The target is a lattice parameter c of 7.08 Å ± 0.01 Å for GaIn3Te4 (I422). The required pressure is found from r2SCAN runs in GPAW. The accessible settings are restricted to 0, 0.5, 1 and 1.5 GPa.

The first run, at 0.5 GPa, gives 7.14 Å. The result so far is too high. Given that pressure usually shortens the lattice parameters, 1.5 GPa is run next and yields 7.08 Å. This is within tolerance, and the search ends.